This section searches 14 crystals that contain gold for a maximum zone-centre phonon frequency without LO shift of 154.8 cm⁻¹ within 3.0 cm⁻¹, calculating one candidate after another with PBEsol in VASP.

Known mean nearest-neighbour distance of the candidates (earlier calculations):

| candidate | structure | mean nearest-neighbour distance (Å) |
|---|---|---|
| MnNiAuGe | F-43m | 2.64 |
| In2Ni2Au | P3m1 | 2.56 |
| Zn2Au | I4/mmm | 2.70 |
| AuPd2 | CdI2 type | 2.75 |
| TiInAu | half-Heusler | 2.71 |
| AgAu3 | Cu3Au type | 2.88 |
| MgAl2AgAu2 | P-3m1 | 2.69 |
| AuPdSnBi | P3m1 | 2.76 |
| InAg2Au | P4/mmm | 2.89 |
| AuHg3 | Cu3Au type | 3.08 |
| ZnNiAu2 | P4/mmm | 2.71 |
| AlGaAu | half-Heusler | 2.61 |
| MgAuSb | half-Heusler | 2.79 |
| Cu2Au | CdI2 type | 2.55 |

For crystals that contain gold, earlier results indicate that the maximum zone-centre phonon frequency without LO shift is mostly lower where the mean nearest-neighbour distance is larger. The search uses this as a guide. Starting with TiInAu, the calculated maximum zone-centre phonon frequency without LO shift is 199.4 cm⁻¹. Too high. Next: AgAu3, with a larger mean nearest-neighbour distance (2.88 Å). Result: 160.4 cm⁻¹. From a straight line through the two latest results, the mean nearest-neighbour distance sought is about 2.90 Å, so InAg2Au, whose mean nearest-neighbour distance of 2.89 Å is nearest among those remaining, is calculated next. It gives 153.7 cm⁻¹. This is the crystal sought. The search is complete after three runs.